The question for WMoSe2S2 (P3m1) is at which biaxial strain in the (0001) plane its band gap reaches 0.371 eV, within 0.040 eV. We are answering it with GFN1-xTB calculations in tblite 0.8.0. Only 0, +1.5, +3 and +4.5 % are open to us as settings for the runs.

At 0 %, the starting point, the result is 1.075 eV.

A value that is too high from the very end of the range narrows things down to one side. Our next run therefore used +1.5 %, and it returned 0.807 eV.

Following a straight line through the last two runs, the target should be near +3.9 %. At +4.5 %, the nearest setting available, we get 0.370 eV.

With that inside the tolerance, we can stop. The search used three runs altogether.